Which of 12 crystals of two elements has a mean nearest-neighbour distance of 2.7607 Å, within 0.0200 Å? We calculate the mean nearest-neighbour distance one candidate at a time with r2SCAN in VASP. For guidance, the mean atomic mass of each candidate is listed:

```
candidate     structure  mean atomic mass (u)
MgCl2              Pnnm                  31.7
K2O        antifluorite                  31.4
Pd2Si             P-62m                  80.3
Ti3Au             Pm-3n                  85.1
PtTe          NiAs type                 161.3
CO2              P6_222                  14.7
WMo                Cmmm                 139.9
Ge2Sn3           P4/mbm                 100.3
Ru3Mo2             P3m1                  99.0
Si9Sn               I-4                  37.1
InCu               R-3m                  89.2
MnS2               Pa-3                  39.7
```

Guided by earlier results, in which crystals of two elements with a higher mean atomic mass mostly show a larger mean nearest-neighbour distance, the search proceeds accordingly.

We start with Pd2Si, whose mean nearest-neighbour distance comes out as 2.4625 Å.

This is too low, so a crystal with a higher mean atomic mass follows: Ge2Sn3 (100.3 u), giving 3.0080 Å.

Joining the last two results by a straight line gives a mean atomic mass of about 91.2 u for the target. InCu, with 89.2 u, is nearest and gives 2.7670 Å.

This crystal meets the target of 2.7607 Å, ending the search after three runs.